Selecting from crystals of space group P4mm by their elastic constant C11

Among 11 crystals of space group P4mm, which one reaches an elastic constant C11 of 316 GPa within 10 GPa? The elastic constant C11 is calculated for a single candidate at a time, using PET-MAD-S 1.6 in UPET. From earlier calculations, the volume per atom of each candidate is already known, and the table below lists these values.

| candidate | volume per atom (Å³) |
|---|---|
| AlPd2Ir2As | 15.61 |
| Nb2Mo2Si7Ge | 14.07 |
| YPd3Ge | 18.47 |
| Au3PtIr2 | 16.09 |
| TaWSi2Ge2 | 14.62 |
| TiAlIrRu | 14.07 |
| CsY2AsC | 34.83 |
| NbWSi2Ge2 | 14.72 |
| Ca4SnBi | 33.23 |
| MgZrInRu | 19.16 |
| ZnIrRuSn | 14.96 |

Earlier results for crystals of space group P4mm show that those with a larger volume per atom mostly have a lower elastic constant C11, and we use this to guide the choice.

For the first candidate, AlPd2Ir2As, the calculation gives 231 GPa. The value is too low. Nb2Mo2Si7Ge has a smaller volume per atom, namely 14.07 Å³, so it comes next, giving 320 GPa. This is the crystal we were looking for, and the search ends here.